## A crystal with a chosen net spin moment per atom, picked from crystals that contain iron

Target: a net spin moment per atom of 1.512 μB, within 0.040 μB. Candidates: 13 crystals that contain iron. Each is calculated in turn with r2SCAN in VASP. Relaxation of the structures was done earlier, with PBE.

From earlier calculations, the candidates have the following values of density of states near the Fermi level.

| candidate | DOS within 0.2 eV of the Fermi level (states/eV per atom) |
|---|---|
| MnFeNi3Pt3 (P-4m2) | 0.423 |
| Fe2Ni3Pd2Pt (Pmm2) | 0.637 |
| FeMoSbP (Pm) | 0.610 |
| Fe2CoNi (R3m) | 0.906 |
| FeCoNiPt (Pmmm) | 0.502 |
| Fe3Co2Pt (Cmmm) | 0.675 |
| Fe5Pd (P-6m2) | 0.972 |
| FeCoNi (I4mm) | 0.818 |
| FeCo3 (Pmm2) | 1.080 |
| Fe3Ni2 (Immm) | 0.690 |
| FeCo2Ni4Pt (P4mm) | 0.813 |
| GaFe3Bi (R-3m) | 0.513 |
| FeAg (R-3m) | 0.789 |

Earlier results for crystals that contain iron show that a higher density of states near the Fermi level mostly goes with a larger net spin moment per atom. This guides the choice.

The first candidate is Fe5Pd. Its net spin moment per atom is 2.311 μB. That is too high. So the next candidate has a lower density of states near the Fermi level: Fe3Co2Pt, with 0.675 states/eV per atom. It gives 2.203 μB. This is too high. The next candidate is MnFeNi3Pt3, whose density of states near the Fermi level is lower, at 0.423 states/eV per atom. It gives 1.315 μB. A linear estimate from the last two results gives a density of states near the Fermi level of about 0.479 states/eV per atom. The nearest candidate left is FeCoNiPt (0.502 states/eV per atom). Result: 1.496 μB. This is the crystal searched for. The search ends.